At what strain along [100] under uniaxial stress does the volume per atom of Ta2W (Fmmm) come to 16.42 Å³, within 0.01 Å³? I answered this with LDA calculations in SIESTA 5.4.2. The calculations were limited to the settings -0.75, 0, +0.75 and +1.5 %. Any answer therefore refers to one of these values rather than to a point in between.

The search began with a run at 0 %, giving 16.45 Å³. It is known that stretching a crystal usually gives it more volume. As the result up to this point was too high, this pointed towards −0.75 %, which gave 16.41 Å³. This lies close enough to the target of 16.42 Å³, and the search was therefore stopped after two runs.